Calculations with SevenNet-l3i5+D3(BJ) in SevenNet 0.13.0 were used to find, among 11 crystals that contain gallium, one whose formation energy is -0.3961 eV/atom, within 0.0900 eV/atom. One candidate was calculated at a time. The mean nearest-neighbour distance of each candidate is known from earlier calculations and is listed below.

| candidate | structure | mean nearest-neighbour distance (Å) |
|---|---|---|
| GaIn3N4 | P-43m | 2.05 |
| GaIn5Sb3As3 | Cm | 2.64 |
| Al2GaSb3 | Cc | 2.64 |
| Y2GaInN4 | P-42m | 2.09 |
| Al2GaAs3 | Imm2 | 2.46 |
| Al5GaN6 | P31m | 1.89 |
| GaInO3 | Cm | 1.97 |
| Ga2InAs3 | P6_3mc | 2.50 |
| AlGaIn2Sb4 | Cm | 2.70 |
| ScAl2GaO6 | P-3m1 | 1.91 |
| MgZnAlGa3O8 | R3m | 1.96 |

In the search, use was made of earlier results for crystals that contain gallium, which show that a higher formation energy is mostly found together with a larger mean nearest-neighbour distance.

1. The first candidate taken was GaIn5Sb3As3, and its formation energy came out as -0.1142 eV/atom.
2. Too high a result was obtained, and the next candidate, Al2GaAs3, was picked for its smaller mean nearest-neighbour distance of 2.46 Å. Its result is -0.3988 eV/atom.

The tolerance is met, so this is the crystal that was being looked for.